### Finding a crystal with a specified maximum zone-centre phonon frequency without LO shift among crystals of four elements

The goal is a crystal with a maximum zone-centre phonon frequency without LO shift of 523 cm⁻¹, within 40 cm⁻¹. The candidates are 15 crystals of four elements. We compute them one after another with r2SCAN in GPAW 26.7.0.

The mean atomic mass is already known for every candidate, as listed below.

```
candidate    structure  mean atomic mass (u)
Ca3Ag3AsP2         P-6                  64.5
BaPbPBr           Pmm2                 113.9
SrAlGeH           P3m1                  47.1
KAg2PS4          I-42m                  51.8
AlInSbP          P-4m2                  73.6
Ga2InSb2As       I-4m2                  95.5
Li2CdSiTe4       I-42m                  83.1
In4SbAs2P        I-42m                  95.2
NaYAsBr         P4/mmm                  66.7
KNaHI             P4mm                  47.5
Pb4TeSeS2         P3m1                 137.4
Zn3HgTe2Se2       Pmm2                 101.2
Cu2HgGeS4        I-42m                  66.1
BaGaGeH           P3m1                  70.2
AlInAsP           Pmm2                  61.9
```

Previous results on crystals of four elements indicate that the maximum zone-centre phonon frequency without LO shift is mostly lower where the mean atomic mass is higher. The search relies on this trend.

1. The first candidate is AlInSbP. Its maximum zone-centre phonon frequency without LO shift comes out as 381 cm⁻¹.
2. The result undershoots. A lower mean atomic mass should help, so we take AlInAsP (61.9 u). It returns 400 cm⁻¹.
3. The result is too low. We therefore pick a crystal with a lower mean atomic mass: KAg2PS4, at 51.8 u. It gives 523 cm⁻¹.

This crystal is therefore the one sought, and the search ends.